This search looks through 15 crystals of the CsCl type for an elastic constant C44 of 45 GPa, within 2 GPa. I ran PET-MAD-S 1.6 calculations in UPET for one candidate after another. The table below gives the mean nearest-neighbour distance of each candidate, taken from earlier calculations.

```
candidate  mean nearest-neighbour distance (Å)
LaMg                                      3.45
CdAg                                      2.90
YHg                                       3.22
InRh                                      2.78
AlRh                                      2.58
MgAg                                      2.86
LaHg                                      3.38
LuAu                                      3.03
LiZn                                      2.65
LaCd                                      3.39
YIn                                       3.25
LiMg                                      2.97
LaZn                                      3.24
CdAu                                      2.90
MgPd                                      2.73
```

Earlier results for crystals of the CsCl type show that those with a larger mean nearest-neighbour distance mostly have a lower elastic constant C44. I use this to guide the choice.

I started with MgPd and obtained 60 GPa.

Since the value exceeds the target, I took CdAg, whose mean nearest-neighbour distance is larger at 2.90 Å. The result was 44 GPa.

With this result inside the tolerance, I have found the crystal, after two runs.